In this example we search among 8 films with (001) faces. The goal is an ionisation energy of 5.69 eV, within 0.03 eV. We run r2SCAN+D4 calculations in VASP 6.6.1, one candidate after another. The crystal structures were relaxed before these calculations. This was done with another method, r2SCAN.

The next table shows one known value per candidate. It is the band gap, taken from earlier calculations.

| candidate | crystal structure | film | band gap (eV) |
|---|---|---|---|
| InAs(001) | Pa-3 | 11.1 Å | 0.6 |
| YbTe(001) | rock salt | 9.3 Å | 2.0 |
| LiInSi2O6(001) | C2/c | 10.1 Å | 2.2 |
| NaHS(001) | P2_1/m | 11.6 Å | 4.0 |
| MgH2(001) | rutile | 4.5 Å | 3.7 |
| CsI(001) | rock salt | 15.6 Å | 4.5 |
| BaCeO3(001) | Pnma | 12.4 Å | 2.3 |
| NaMgSb(001) | P4/nmm | 7.6 Å | 1.8 |

Here is a useful pattern from earlier results. Among films with (001) faces, the ionisation energy is mostly higher when the band gap is larger. This guides the search.

Our first choice is InAs(001). For it we obtain 5.00 eV. This falls short of the target. Next we look for a larger band gap. We take NaMgSb(001), whose band gap is 1.8 eV. It yields 3.27 eV. The result for NaMgSb(001) is a surprise. It lies further from the target, although the band gap suggested otherwise. The band gap is not the only factor. The search continues. Since we fell short, the next candidate is CsI(001), whose band gap is larger at 4.5 eV. It comes out at 5.67 eV. This crystal fits. The search is over.